We search for the pressure at which the density of BaSe (rock salt) equals 5.34 g/cm³ within 0.01 g/cm³, using PBEsol in VASP. Runs can only be done at 0, 0.5, 1 and 2 GPa. Nothing in between is available.

Starting at 0 GPa, the calculation returns 5.11 g/cm³. We know that pressure raises the density. With the value so far too low, the next setting to try is 1 GPa. It gives 5.23 g/cm³. From a linear estimate through the last two points, the target lies near 1.92 GPa. The closest available setting, 2 GPa, yields 5.35 g/cm³. The target of 5.34 g/cm³ is met within the tolerance, and the search finishes after three runs.